**Looking through crystals that contain tin for a wanted formation energy**

Candidates: 12 crystals that contain tin. Wanted: a formation energy of −1.59 eV/atom, allowing 0.10 eV/atom. Each is calculated in turn with MACE-MPA-0 in MACE 0.3.16. The candidates and their volumes per atom, known from earlier runs:

| candidate | volume per atom (Å³) |
|---|---|
| Sr2Zr3SnO9 (P4/mmm) | 14.74 |
| Ba2SnPbO6 (P4/mmm) | 15.55 |
| ZrTiSnPbO6 (R3m) | 14.15 |
| ZrSnPb2Se6 (Cm) | 34.82 |
| Co3Ag5PdSn3 (P3m1) | 16.96 |
| GaIn10Sn (C2) | 26.70 |
| CuPd2Sn (Pmm2) | 15.91 |
| SrCaHfSnO6 (Pmmm) | 13.80 |
| Li2MnSnS4 (Pc) | 22.48 |
| In2CuSn2 (C2/c) | 24.14 |
| Fe3Mo3Sn2 (Amm2) | 15.57 |
| Sn3O4 (P4_2/mbc) | 17.32 |

Guide for the search: among crystals that contain tin, the volume per atom and the formation energy have mostly risen together in earlier results, a larger volume per atom going with a higher formation energy.

For GaIn10Sn, taken first, the calculated formation energy is 0.02 eV/atom. Going to a smaller volume per atom because the value is too high: Sn3O4, volume per atom 17.32 Å³, result −1.60 eV/atom. This is the crystal sought (target −1.59 eV/atom). Search stopped after two runs.